Finding a crystal with a chosen band gap among films that contain gallium

The search looks among 9 films that contain gallium for one with a band gap of 0.398 eV, to within 0.080 eV. Candidates are calculated one after the other with PBEsol in the unnamed plane-wave code.

The table below lists the mean nearest-neighbour distance of every candidate, taken from earlier calculations.

```
candidate         crystal structure                    film  mean nearest-neighbour distance (Å)
GaBiO3(001)                    Pcca                   9.9 Å                               1.8963
GaMo4S8(001)                  F-43m                   9.7 Å                               2.3055
Al3Ga2Sb5(100)                   C2                  14.5 Å                               2.6657
Li3Ga2Cd(010)                     –  9 Å, Cd at the surface                               2.6812
AlGaO3(010)                      Cc                   5.6 Å                               1.7199
Al5GaN6(10-10)                 P31m                   4.7 Å                               1.8294
Al2GaAsP2(010)                 Imm2                   3.9 Å                               2.3133
GaIn2AsN2(010)                 Imm2                   5.6 Å                               2.1335
Ga2BSbAs2(11-20)               P3m1                   7.8 Å                               2.2654
```

Earlier results for films that contain gallium show that those with a larger mean nearest-neighbour distance mostly have a smaller band gap. This guides the choice of the next candidate.

The first candidate is Li3Ga2Cd(010), with a band gap of 0.000 eV.

Too low, so Al2GaAsP2(010) is tried next, with a smaller mean nearest-neighbour distance of 2.3133 Å. Its result is 1.900 eV.

By a linear estimate from the last two results, the target lies near a mean nearest-neighbour distance of 2.6041 Å. The closest remaining candidate is Al3Ga2Sb5(100) (2.6657 Å), which gives 0.375 eV.

This crystal is the one that was looked for, so the search ends after three runs.